This search looked for a crystal among 9 films with (110) faces whose ionisation energy came to 5.036 eV within 0.100 eV, calculating each candidate in turn with PBE in CP2K 2026.2. The crystal structures had been relaxed beforehand with LDA.

The band gap of each candidate was known from earlier calculations and is listed in the table below.

| candidate | crystal structure | film | band gap (eV) |
|---|---|---|---|
| ZrO2(110) | I4_1/amd | 7.0 Å | 3.4 |
| ScAl2GaN4(110) | – | 8 Å, Ga at the surface | 1.2 |
| AgGaS2(110) | I-42d | 7.9 Å | 1.8 |
| LuScAl2N4(110) | – | 8 Å, Lu at the surface | 0.7 |
| YScAl2N4(110) | – | 8 Å, Y at the surface | 0.3 |
| In2SbAs(110) | – | 9 Å, As at the surface | 0.7 |
| GaSb(110) | zinc blende | 17.1 Å | 0.5 |
| ScAlN2(110) | – | 8 Å, Sc at the surface | 1.3 |
| ZnGeAs2(110) | I-42d | 4.0 Å | 1.0 |

Earlier results for films with (110) faces had shown that those with a larger band gap mostly had a higher ionisation energy. This guided the choice of candidates.

YScAl2N4(110) was calculated first and gave 1.798 eV. This was too low, so a crystal with a larger band gap came next: AgGaS2(110), with 1.8 eV. It gave 5.856 eV. The linear estimate from the last two results pointed to a band gap of about 1.5 eV, and ScAlN2(110), whose band gap was 1.3 eV, came closest of the remaining crystals. It gave 3.506 eV. The search ended without a match. From the results so far and the rule that guided the search, the wanted crystal was expected to have a band gap between 1.3 eV and 1.8 eV, but none of the untried candidates fell in that range. The closest result was that of AgGaS2(110), at 5.856 eV.